We search for the biaxial strain in the (0001) plane that brings the band gap of TiSiC2 (P3m1) to 2.01 eV, within 0.01 eV, using HSE06 calculations in Quantum ESPRESSO. The underlying structures come from a prior relaxation with PBEsol. The available settings are limited to -1.5, 0, +1.5 and +3 %.

At 0 %, the first run yields 1.91 eV.
This is too low, and one run does not show which way to go. A second run at +3 % gives 2.09 eV.
Fitting a straight line to the last two runs puts the target near +1.7 %. At +1.5 %, the nearest available setting, the result is 2.01 eV.
This lies within the tolerance, and the search is complete.

Summary of all runs in order of execution:

| strain (%) | band gap (eV) |
|---|---|
| 0 | 1.91 |
| 3 | 2.09 |
| 1.5 | 2.01 |